We searched 10 films that contain indium for a crystal whose surface energy equals 1.38 J/m² to within 0.04 J/m², calculating one candidate at a time with PET-OMat-S in UPET.

Values of the mean nearest-neighbour distance from earlier calculations are given for all candidates in the table that follows.

| candidate | crystal structure | film | mean nearest-neighbour distance (Å) |
|---|---|---|---|
| GaInAs2(11-20) | R3m | 8.4 Å | 2.525 |
| ScInN2(100) | C2/m | 20.4 Å | 2.259 |
| AlIn2SbP2(010) | Imm2 | 4.2 Å | 2.487 |
| Al2GaIn2P5(010) | Cm | 6.0 Å | 2.393 |
| Ga2InN3(100) | Cmc2_1 | 14.9 Å | 1.972 |
| In3P2N(11-20) | P3m1 | 5.9 Å | 2.346 |
| In3Cd(0001) | P6_3/mmc | 10.8 Å | 3.290 |
| Al2In3SbAs4(010) | Cm | 8.5 Å | 2.568 |
| GaIn2N3(100) | Cmc2_1 | 15.6 Å | 2.032 |
| Ga2InSb2P(100) | I-4m2 | 4.3 Å | 2.520 |

Earlier results for films that contain indium showed that those with a larger mean nearest-neighbour distance mostly had a lower surface energy. This guided the choice of candidates.

The search began with Ga2InSb2P(100), which gave 0.34 J/m².

Since the value fell short of the target, the next candidate had a smaller mean nearest-neighbour distance. This was Ga2InN3(100) (1.972 Å), which gave 1.51 J/m².

The straight line through the previous two results reached the target at a mean nearest-neighbour distance of about 2.033 Å. Among those left, GaIn2N3(100) was nearest, at 2.032 Å, and its result was 1.39 J/m².

This value agreed with the target of 1.38 J/m² within the tolerance, and the crystal was taken as the one sought.